This search looks for the pressure at which the electron mean free path at 300 K of Zn (hcp) comes to 22.04 nm, within 0.60 nm. Each run uses r2SCAN in the unnamed code. Only the values 0, 5, 10, 15 and 20 GPa can be sampled in the calculations.

At 0 GPa, the first run gives 16.22 nm. Run one used the outermost setting, and the value came out too low. The remaining settings are all on one side. The search moved to 10 GPa. This run gave 22.30 nm. This is within the tolerance of the target. The search ends here. By interpolation, the value would be exactly 22.04 nm at about 9.57 GPa.